Identifying a crystal with the required mean nearest-neighbour distance among crystals that contain tantalum

The aim is to identify which of 16 crystals that contain tantalum has a mean nearest-neighbour distance of 2.11 Å, within 0.03 Å. The mean nearest-neighbour distance is calculated for one candidate at a time, using PBEsol in CP2K. The mean atomic mass is already known for each candidate and is listed in the following table.

```
candidate      structure  mean atomic mass (u)
TaNbGe              P3m1                   115
Na2TaNbO6          Fm-3m                    42
TaSbSe5             I4mm                   100
Ta6AlSb             Pm-3                   154
TaAs              I4_1md                   128
Ta3MoC2             P3m1                   110
Ba3TaNbO8            R3m                    63
HfTa7N8             Cmmm                    97
TaGe         zinc blende                   127
Ta3NbSi4            Pmmm                    94
Ta4GaTe4Se4        F-43m                   125
MgTaNbO6          P4_2nm                    44
TaAgO3              R-3c                    67
Mg2TaO3            P-3m1                    46
TiTaNb2             P4mm                   104
TaNb2VO10           Amm2                    41
```

Earlier results for crystals that contain tantalum show that those with a higher mean atomic mass mostly have a larger mean nearest-neighbour distance. This relation is used to guide the choice of candidates.

The first candidate is TaSbSe5, whose mean nearest-neighbour distance comes out as 2.50 Å.

Being above the target, this result points to a crystal with a lower mean atomic mass. Mg2TaO3, whose mean atomic mass is 46 u, gives 2.11 Å.

The value agrees with the target of 2.11 Å within the tolerance, so this crystal is the one being looked for.